The question is which shear strain between [110] and [001] gives TiN (rock salt) a Fermi velocity of 7.21 ×10⁵ m/s, within 0.01 ×10⁵ m/s. Runs at several settings with WC in ABINIT answer it. For reference, the available settings are 0, +1.8, +3.6 and +5.4 %, and no others.

The first run, at 0 %, gives 7.29 ×10⁵ m/s. A value above the target at the outermost setting leaves settings on one side only. The next, +3.6 %, yields 7.21 ×10⁵ m/s. That is close enough to the target of 7.21 ×10⁵ m/s, and the search stops here.